**Finding a given basal-plane product of resistivity and mean free path among crystals that contain hafnium**

The task is to find, among 10 crystals that contain hafnium, one with a basal-plane product of resistivity and mean free path of 6.7 ×10⁻¹⁶ Ω m², within 0.4 ×10⁻¹⁶ Ω m². Candidates are calculated one by one with PBE in GPAW. The Fermi velocity of every candidate has been calculated before. These values appear in the table.

\begin{tabular}{lrr}
\hline
candidate & structure & mean Fermi velocity (×10⁵ m/s) \\
\hline
HfGa2 & P6/mmm & 6.7 \\
HfNbC2 & P4/mmm & 7.0 \\
Hf2Zn & I4/mmm & 3.9 \\
HfNbC2 & R-3m & 6.3 \\
HfTaC2 & R-3m & 7.4 \\
HfTiC2 & R-3m & 5.8 \\
HfC2 & P6/mmm & 8.9 \\
HfTaC2 & P-3m1 & 6.0 \\
HfMoC & P3m1 & 2.1 \\
HfNbGe2 & R-3m & 3.9 \\
\hline
\end{tabular}

Among crystals that contain hafnium, those with a higher Fermi velocity mostly have a smaller basal-plane product of resistivity and mean free path. We use this trend to choose the next candidate.

HfNbC2 (R-3m) is calculated first and gives 11.2 ×10⁻¹⁶ Ω m².

Too high. Next comes HfTaC2 (R-3m), whose Fermi velocity is higher at 7.4 ×10⁵ m/s. Its result is 10.5 ×10⁻¹⁶ Ω m².

Since the result is too high, the next choice is HfC2, with a higher Fermi velocity of 8.9 ×10⁵ m/s. The calculation gives 6.5 ×10⁻¹⁶ Ω m².

HfC2 gives 6.5 ×10⁻¹⁶ Ω m² and meets the target. The search needed three runs.